### The density of ZnSe (zinc blende) as a function of pressure

The question is this. At which pressure does the density of ZnSe (zinc blende) reach 5.72 g/cm³, within 0.01 g/cm³? We answer it with calculations using LDA in Quantum ESPRESSO 7.5. Only a fixed set of settings can be run: 0, 0.5, 1 and 2 GPa.

The search begins at 0 GPa, and this run gives 5.57 g/cm³.

Here the result is too low. Since pressure raises the density, we can tell where to look rather than guess. The next run uses 0.5 GPa, and it yields 5.60 g/cm³.

From the last two points, a straight line predicts the target at roughly 2.50 GPa. At 2 GPa, the nearest available setting, we get 5.71 g/cm³.

This is within the tolerance of the target, so the search ends after three runs.